We search 8 crystals that contain gallium for one whose band gap equals 1.01 eV within 0.03 eV. Each candidate in turn gets a calculation with vdW-DF-cx in SIESTA. A relaxation with r2SCAN+D3(BJ) precedes these calculations and supplies the structures.

The following table shows the mean atomic mass, known in advance for every candidate.

```
candidate    structure  mean atomic mass (u)
Ga3InS4           P3m1                  56.5
Ga2TeSe           P3m1                  86.5
Ga6In2Se5S3       P3m1                  71.2
GaSe               R3m                  74.3
NbGaTe2Se2       P-6m2                  96.0
GaB7N8            Imm2                  16.1
GaInS2          P6_3mc                  62.2
Ga4Te3Se          P3m1                  92.6
```

Earlier results for crystals that contain gallium guide the search. In these crystals, the band gap is mostly smaller when the mean atomic mass is higher. The first candidate, GaB7N8, gives 1.14 eV. The result lies above the target. We therefore turn to Ga3InS4, whose mean atomic mass of 56.5 u is higher, and obtain 1.41 eV. Ga3InS4 does not follow the rule of thumb: its result lies further from the target, so more than the mean atomic mass matters. Since the value is too high, we choose GaSe, with a higher mean atomic mass of 74.3 u. The calculation gives 1.02 eV. With this result, the search has found the crystal it needs.